# A search of films that contain indium for a given electron affinity

Exercise: which of 14 films that contain indium has an electron affinity of 3.843 eV, within 0.060 eV? The electron affinity is calculated one candidate at a time with r2SCAN in VASP 6.6.1. Structural relaxation was carried out separately, with PBEsol, prior to these calculations. The table lists the band gap of every candidate, taken from earlier calculations.

| candidate | crystal structure | film | band gap (eV) |
|---|---|---|---|
| In2AsN(11-20) | R3m | 7.7 Å | 0.5 |
| In3BiSb2(10-10) | – | 12 Å, Bi at the surface | 0.6 |
| Al2InN3(10-10) | – | 8 Å, In at the surface | 0.8 |
| InAlSb2(11-20) | R3m | 9.0 Å | 1.0 |
| AlGaInN3(100) | C2/m | 15.0 Å | 0.2 |
| GaInSb2(11-20) | P3m1 | 8.9 Å | 1.1 |
| InTlSe2(101) | I4/mcm | 10.4 Å | 1.6 |
| In2SbP(11-20) | P3m1 | 4.4 Å | 1.8 |
| InN(10-10) | – | 12 Å, In at the surface | 0.4 |
| InBr(010) | Cmcm | 6.0 Å | 2.7 |
| AlGaInSb3(010) | Cm | 19.9 Å | 0.8 |
| In2PN(11-20) | R3m | 5.7 Å | 0.6 |
| In2BSb3(100) | Imm2 | 6.3 Å | 0.2 |
| InI(001) | – | 12 Å, In at the surface | 1.7 |

Among films that contain indium, a larger band gap mostly goes with a smaller electron affinity, according to earlier results. The search uses this rule.

For InAlSb2(11-20), the first candidate, the calculation gives 3.971 eV. This result is too high. A crystal with a larger band gap is tried next. That is GaInSb2(11-20), with a band gap of 1.1 eV. It gives 3.818 eV. The condition is satisfied, and the search is complete after two runs.